**Tuning the electronic permittivity of MgTe (wurtzite): a search over biaxial strain in the (0001) plane**

The electronic permittivity of MgTe (wurtzite) is calculated at several values of biaxial strain in the (0001) plane with PBEsol in VASP, until it reaches 5.580 to within 0.003. The settings open to calculation are limited to -4.5, -3, -1.5 and 0 %.

The search begins at 0 %, which gives 5.574.
With the first result too low at an end of the range, only one side of the settings was left to try. Setting -1.5 % came next and yielded 5.590.
The search stops here with no setting inside the tolerance. Between the neighbouring settings -1.5 % and 0 % the result passes 5.580, and a straight line through the two results reaches it at roughly -0.6 %. The closest actual result is that of 0 %, 5.574.